A crystal with a mean nearest-neighbour distance of 2.1095 Å, within 0.0300 Å, is sought among 10 crystals of space group Fd-3m. One candidate at a time is calculated with PBEsol in Quantum ESPRESSO.

For all candidates, the mean atomic mass is known in advance, as listed below.

| candidate | mean atomic mass (u) |
|---|---|
| VO2 | 27.6 |
| ZrHfC2 | 73.4 |
| LiIn | 60.9 |
| CsAlS2 | 56.0 |
| Y2Mn2O7 | 36.3 |
| ScAlN2 | 25.0 |
| SnS2 | 60.9 |
| TaW | 182.4 |
| RbAlO2 | 36.1 |
| Zr3N4 | 47.1 |

The choice of candidates is guided by earlier results for crystals of space group Fd-3m. In these, the mean nearest-neighbour distance is mostly larger when the mean atomic mass is higher. Starting with CsAlS2, the result is 2.6904 Å. Since the value is too high, ScAlN2 is taken next for its lower mean atomic mass of 25.0 u. The result is 2.1100 Å. The result agrees with the target of 2.1095 Å within the tolerance. This crystal is the one looked for.